Which of 9 crystals that contain silicon has a transverse speed of sound of 2.260 km/s, within 0.070 km/s? We calculate the transverse speed of sound for one candidate at a time, with SevenNet-l3i5 in SevenNet 0.13.0. We already have the mean atomic mass for all of them, as listed below.

| candidate | structure | mean atomic mass (u) |
|---|---|---|
| Si11Ge3 | R3m | 38 |
| Co2NiPtSi8 | R3m | 50 |
| Mg4Si2GeSnO12 | P1 | 27 |
| Zn4SiGe3As8 | C2 | 69 |
| HfRuSi2 | Pmma | 84 |
| HfSiGeSnO8 | Imm2 | 44 |
| NiRuSi2 | P2_1 | 54 |
| SiSn | NiAs type | 73 |
| ZrHfTi2Si8 | Pm | 49 |

Earlier results for crystals that contain silicon show that those with a higher mean atomic mass mostly have a lower transverse speed of sound. We use this to guide the choice. The first candidate is SiSn, with a transverse speed of sound of 1.534 km/s. The result is below the target, so we move to a lower mean atomic mass. The crystal NiRuSi2, at 54 u, gives 2.930 km/s. A linear estimate from the last two results points to a mean atomic mass near 63 u. The closest remaining candidate is Zn4SiGe3As8, at 69 u, which gives 1.999 km/s. The search ends here without a match. From the results so far and the search rule, the crystal we want should have a mean atomic mass between 54 u and 69 u, but none of the untried candidates falls in that range. The closest result was that of Zn4SiGe3As8, at 1.999 km/s.